# Screening point defects in crystals that contain nitrogen for a target change in volume per atom

The task was to identify which of 13 point defects in crystals that contain nitrogen has a change in volume per atom of 2.428 % within 0.500 %. The change in volume per atom was computed successively for individual candidates with PBE in Quantum ESPRESSO. The following table gives the distance to the site's neighbours of the candidates, taken from earlier calculations.

<table>
<tr><th>candidate</th><th>crystal structure</th><th>defect</th><th>mean distance to neighbours (Å)</th></tr>
<tr><td>Li2CN2</td><td>I4/mmm</td><td>S-doped, cell of 45 atoms</td><td>1.628</td></tr>
<tr><td>ZrHfN2</td><td>P3m1</td><td>25% Ta</td><td>2.238</td></tr>
<tr><td>Sc5AlN6</td><td>C2/m</td><td>Se-doped, cell of 24 atoms</td><td>2.463</td></tr>
<tr><td>Si3Ge3N8</td><td>R-3m</td><td>Sb-doped, cell of 28 atoms</td><td>2.018</td></tr>
<tr><td>Ga4PN3</td><td>P-43m</td><td>Sb-doped, cell of 32 atoms</td><td>2.528</td></tr>
<tr><td>Sc2GaInN4</td><td>I4/mmm</td><td>Cd-doped, cell of 32 atoms</td><td>2.389</td></tr>
<tr><td>Cr2WMoN4</td><td>P3m1</td><td>Ti-doped, cell of 32 atoms</td><td>2.188</td></tr>
<tr><td>Mg2SiGeN4</td><td>Pc</td><td>O-doped, cell of 32 atoms</td><td>2.042</td></tr>
<tr><td>SrMg2N2</td><td>P-3m1</td><td>25% Sb</td><td>2.641</td></tr>
<tr><td>ZrN</td><td>NiAs type</td><td>25% P</td><td>2.604</td></tr>
<tr><td>Zr8C3N5</td><td>Cmm2</td><td>6.25% Nb</td><td>2.288</td></tr>
<tr><td>Zr2CN</td><td>R-3m</td><td>25% Hf</td><td>2.302</td></tr>
<tr><td>Y2CBrN3</td><td>Cmmm</td><td>8.33% O</td><td>1.216</td></tr>
</table>

Among point defects in crystals that contain nitrogen, a larger distance to the site's neighbours has mostly been found together with a larger change in volume per atom in earlier results, and the selection of candidates was guided accordingly.

1. The search started with Ti-doped Cr2WMoN4, whose change in volume per atom comes out as -0.294 %.
2. With the value below the target, the search moved to Cd-doped Sc2GaInN4, a crystal with a larger distance to the site's neighbours (2.389 Å), which gives 2.289 %.

This crystal thus satisfies the target of 2.428 % within the tolerance and is the one sought.